At which pressure does the density of Ba3ZnP2S (P4/mmm) reach 4.03 g/cm³, within 0.01 g/cm³? We answer this with PBE calculations in GPAW 26.7.0. Runs can be carried out only at 0, 0.5, 1 and 1.5 GPa, with no intermediate settings.

Starting from 0 GPa, the calculation gives 3.99 g/cm³. 1 GPa is chosen next because the value is too low and pressure raises the density. This run gives 4.10 g/cm³. Linear estimation from the two latest runs gives about 0.36 GPa. The nearest available setting is 0.5 GPa, which returns 4.05 g/cm³. The target of 4.03 g/cm³ is bracketed by the neighbouring settings 0 GPa and 0.5 GPa, and no setting lies in between. Of the two, 0.5 GPa comes closer with 4.05 g/cm³, still outside the tolerance. Linear interpolation suggests about 0.33 GPa.